## Screening crystals of three elements for a crystal with a given formation energy

The aim is to find which of 10 crystals of three elements has a formation energy of -0.9351 eV/atom within 0.0700 eV/atom. Calculations with r2SCAN in VASP 6.6.1 treat the candidates one after the other.

We list the mean nearest-neighbour distance of all candidates, taken from earlier calculations, in the table below.

| candidate | structure | mean nearest-neighbour distance (Å) |
|---|---|---|
| CsSnP | P6_3mc | 2.935 |
| TiTa2C3 | Immm | 2.200 |
| Si3Ge4Sn3 | Cm | 2.477 |
| Ag3PO4 | P-43n | 1.859 |
| MgW2O6 | P-31m | 1.994 |
| ZnGe2O5 | P-1 | 1.816 |
| ZnSiO3 | Amm2 | 1.699 |
| RbNaSe | half-Heusler | 3.268 |
| Cs3TaO8 | I-42m | 1.918 |
| LaNi2As2 | I4/mmm | 2.535 |

Among crystals of three elements, earlier results indicate that the mean nearest-neighbour distance and the formation energy mostly rise together, with a larger mean nearest-neighbour distance pointing to a higher formation energy. This guides the search.

ZnSiO3 comes first, with a calculated formation energy of -2.4074 eV/atom.

This is too low, so we turn to a crystal with a larger mean nearest-neighbour distance: LaNi2As2, with a mean nearest-neighbour distance of 2.535 Å, gives -0.9187 eV/atom.

This crystal fulfils the criterion, which concludes the search.